We want the biaxial strain in the (100) plane at which the band gap of Hf2SiSnO8 (I-4m2) reaches 5.26 eV, within 0.03 eV, and we find it with HSE06@PBE calculations in GPAW. The structures we start from come out of an earlier relaxation with PBE, not with the method used here. The runs are limited to -2, -1, 0, +1 and +2 %, and nothing in between.

At 0 %, our first calculation gives 5.14 eV. That is too low, and one run doesn't tell us which way to go, so we try +2 % next, which gives 4.61 eV.

We move away from the target with that step. So we turn around and try -1 %, which gives 5.20 eV. The last step helps but doesn't reach the target, so we continue to -2 %. That gives 5.33 eV. The results for the neighbouring settings -2 % and -1 % straddle 5.26 eV, but neither comes within the tolerance. -1 % is the closer of the two and gives 5.20 eV. Joining the two results with a straight line, we reach 5.26 eV at about -1.5 %.